### Searching crystals that contain tin for a target mean nearest-neighbour distance

Here the question is which of 13 crystals that contain tin gives a mean nearest-neighbour distance of 2.54 Å. A deviation of 0.03 Å is allowed. The mean nearest-neighbour distance is calculated candidate by candidate, using AM05 in VASP 6.6.1. No calculation is needed for the mean atomic mass. It is known for every candidate, as listed.

| candidate | mean atomic mass (u) |
|---|---|
| SnSe2 (I-42d) | 92 |
| CsSnBr3 (Pnma) | 98 |
| Cu5PdSn6 (P-3m1) | 95 |
| MnAlNiSn (F-43m) | 65 |
| Ba2TiSnO6 (Fm-3m) | 54 |
| SnPb4Se2S3 (I4/mmm) | 120 |
| SnPb3S4 (C2/m) | 109 |
| SnC (zinc blende) | 65 |
| HfSnC2 (P-4m2) | 80 |
| SnPb2SeS2 (Cm) | 113 |
| TiTaSn2O6 (P4/mmm) | 56 |
| AuPtSnBi (P3m1) | 180 |
| SnGeSiC (Pmm2) | 58 |

Among crystals that contain tin, a higher mean atomic mass mostly goes with a larger mean nearest-neighbour distance. Earlier results show this. We use it to pick the next candidate.

Start with HfSnC2. The calculation gives 2.17 Å. The value is too low. The next crystal, SnPb4Se2S3, has a higher mean atomic mass: 120 u. It gives 2.94 Å. A linear estimate from the last two results gives a mean atomic mass of about 99 u. CsSnBr3 is nearest among those left. Its mean atomic mass is 98 u, and it gives 3.06 Å. This step went the wrong way. CsSnBr3 was chosen for its mean atomic mass, but the result moved away. The mean atomic mass alone does not decide. The search continues. To bring the result down, SnSe2 was taken next, as its mean atomic mass of 92 u is lower. It gave 2.55 Å. This crystal meets the target of 2.54 Å. The search is complete.